**Determination of the pressure at which Ti4CN3 (Pmmm) attains a given change in volume per atom**

At what pressure does the change in volume per atom of Ti4CN3 (Pmmm) come to -1.0 %? A result within 0.1 % is accepted, and each run is made with r2SCAN in the unnamed code. Calculations can be carried out at the following settings only: 3, 6, 9 and 12 GPa.

A starting value of -2.0 % is obtained at 6 GPa.

The value falls short of the target, but one run does not show which way to go. A further run at 9 GPa is made, and -2.9 % is obtained.

Drawing a straight line through the two most recent results places the target at about 2.7 GPa. The calculation is carried out at 3 GPa, the setting closest to this, giving -1.0 %.

This is within the tolerance, and the search is ended.